Which biaxial strain in the (010) plane brings Hf2Ti3B2C3 (Cm) to the target density?

Here we search for the biaxial strain in the (010) plane at which the density of Hf2Ti3B2C3 (Cm) equals 7.78 g/cm³ to within 0.01 g/cm³, using PET-OMat-S in UPET 0.3.1. The settings we can compute are limited to -1, -0.5, 0, +0.5 and +1 %.

The first run, at 0 %, gives 7.89 g/cm³. The value so far is too high. Since stretching a crystal usually lowers its density, the next setting to try is +1 %, which gave 7.78 g/cm³. This is close enough to the target of 7.78 g/cm³, and the search ends after two runs.